The search looked for a maximum zone-centre phonon frequency without LO shift of 1251.06 cm⁻¹, within 40.00 cm⁻¹, among 12 crystals of three elements. Each candidate was calculated in turn in VASP at the LDA level. The candidates are listed below with their known mean atomic mass.

```
candidate  structure  mean atomic mass (u)
Li2P2C        I4/mmm                    18
Zn4WO7         F-43m                    46
VWO4            Cmmm                    50
AgPN2          I-42d                    42
Rb3ICl2        P-6m2                    76
K3NaS2         Fd-3m                    34
NaMg2Zn2      I4/mmm                    40
BaCa2Bi2       P-3m1                   127
Ce2ZrSe6       P-3m1                    94
Zr2SN2      P6_3/mmc                    49
LiPdSn2      Heusler                    88
InPt2As       Pmn2_1                   145
```

Earlier results for crystals of three elements showed that those with a higher mean atomic mass mostly had a lower maximum zone-centre phonon frequency without LO shift, and this guided the choice of candidates.

For the first candidate, AgPN2, the result was 1074.33 cm⁻¹.

Too low. The search moved to a lower mean atomic mass and chose Li2P2C, at 18 u, which gave 1252.23 cm⁻¹.

This was the crystal sought, and the search ended after two runs.